**Tuning the volume per atom of CdH2O2 (P-3m1) by biaxial strain in the (0001) plane**

Using PBE+D3(BJ) in VASP, we search for the biaxial strain in the (0001) plane at which CdH2O2 (P-3m1) has a volume per atom of 10.25 Å³, to within 0.02 Å³. Calculations are available only at -1, 0, +1 and +2 %.

Starting at 0 %, we obtain 10.02 Å³. The value so far is too low. Since stretching a crystal usually gives it more volume, the next run used +1 %, which gave 10.14 Å³. Drawing a straight line through the last two results gives about +1.9 % for the target. At +2 %, the nearest setting available, the result is 10.25 Å³. With this, the search for 10.25 Å³ is complete after three runs.

All runs are collected in the table below, in the order of execution.

```
strain (%)  volume per atom (Å³)
0                          10.02
1                          10.14
2                          10.25
```